The aim is to identify, among 14 crystals of space group Cc, a crystal with a volume per atom of 27.2 Å³ within 0.3 Å³, calculating the volume per atom of one candidate after another with PBE+U in VASP. What is known beforehand is the mean atomic mass of each candidate, as given below.

```
candidate   mean atomic mass (u)
SrLuFe4O7                     46
KNa3NiO3                      27
Na5EuNbAs4                    60
Ba3SrMn2O6                    59
Cs2NiP2O7                     42
V3Ag2SnO8                     44
SrV2GeO6                      36
MgScV3O8                      27
Ca2VFeO5                      30
Ca2CrOF6                      26
Na2Ni2B2O7                    23
Li2NbMn3O8                    29
Sr2VP2O9                      31
V2NiO3F6                      27
```

The choice is guided by earlier results for crystals of space group Cc, in which the mean atomic mass and the volume per atom mostly rise together. Starting with Ca2VFeO5, the calculation gives 13.0 Å³. The value is too low, which points to a higher mean atomic mass. The next choice, Ba3SrMn2O6 at 59 u, yields 17.9 Å³. Since the result lies below the target, the next candidate should have a higher mean atomic mass. The crystal Na5EuNbAs4, with 60 u, gives 27.2 Å³. The value is close enough to the target of 27.2 Å³, so the search ends with this crystal.